## Searching over pressure for a target mean nearest-neighbour distance in KAgBr2 (P-3m1)

The task is to find the pressure at which KAgBr2 (P-3m1) has a mean nearest-neighbour distance of 2.9099 Å. A result within 0.0040 Å counts. We use PBEsol in GPAW. Our choice is limited to 0, 1, 2 and 3 GPa. Any other setting is outside what we can compute.

Run one, at 0 GPa, gives 2.9610 Å. So far the value is too high. Since pressure usually brings the atoms closer together, the search moves to 1 GPa. That run gives 2.9324 Å. Draw a straight line through the last two runs. It reaches the target at about 1.8 GPa. The nearest available setting is 2 GPa. It gives 2.9078 Å. This is close enough to the target of 2.9099 Å. We stop here.